**Which biaxial strain in the (0001) plane brings ScSe (P-3m1) to the set density**

Target: a density of 4.69 g/cm³ for ScSe (P-3m1), within 0.01 g/cm³, to be reached by adjusting the biaxial strain in the (0001) plane. Runs use PBE+D3(BJ) in VASP. The settings open to us are limited to -2, -1, 0, +1 and +2 %.

The first run, at 0 %, gives 4.74 g/cm³.

Next run: +1 %, chosen because the value is too high and stretching a crystal usually lowers its density. It gives 4.68 g/cm³.

The search ends with this run, as the result lies within the tolerance.

Interpolated between runs, the point of exactly 4.69 g/cm³ lies near +0.83 %.